## Locating a target lattice parameter c for VN (NiAs type) by scanning the share of N replaced by O

At which share of N replaced by O does VN (NiAs type) attain a lattice parameter c of 5.099 Å, within 0.003 Å? PBEsol calculations in Quantum ESPRESSO address this. Within this study, simulations are restricted to 0, 5.56, 12.5 and 25 %.

Starting from 12.5 %, the result is 5.132 Å.

The value exceeds the target. Since a single run gives no direction, we try 0 % next, obtaining 5.100 Å.

Agreement with the target of 5.099 Å is within the tolerance, which concludes the search after two runs.